Candidate selection for a required band gap among crystals that contain germanium

This memo sets out a search among 14 crystals that contain germanium for a band gap of 2.42 eV within 0.09 eV, calculating one candidate at a time with LDA in PySCF 2.15.1. Relaxed structures from PBEsol served as the starting point for these calculations.

The mean atomic mass of each candidate is already known and is listed below.

| candidate | structure | mean atomic mass (u) |
|---|---|---|
| SiGe | P3m1 | 50.4 |
| GeO2 | P3_121 | 34.9 |
| SiGeSn6 | P-4m2 | 101.6 |
| ZrSi3GeSnN8 | R3m | 34.2 |
| GeO2 | I4_1/amd | 34.9 |
| Co3Mo3SiGe2 | P-6 | 70.9 |
| GeSiC2 | P-4m2 | 31.2 |
| Zr2Si3GeN8 | R3m | 32.2 |
| SiGe3 | P-4m2 | 61.5 |
| GeSiO3 | cubic perovskite | 29.7 |
| Si5Ge | P3m1 | 35.5 |
| SiGe3C4 | P-43m | 36.8 |
| Zn2Cu4SiGeSe8 | Amm2 | 69.8 |
| Ge2SnS3 | P3m1 | 60.0 |

Past results for crystals that contain germanium suggest that a higher mean atomic mass mostly means a smaller band gap, and this is used to guide the search.

1. First candidate: Co3Mo3SiGe2, giving a band gap of 0.00 eV.
2. Next comes GeSiO3, chosen for its lower mean atomic mass of 29.7 u because the last result was too low, and it yields 2.37 eV.

This crystal meets the requirement, and no further candidates need checking.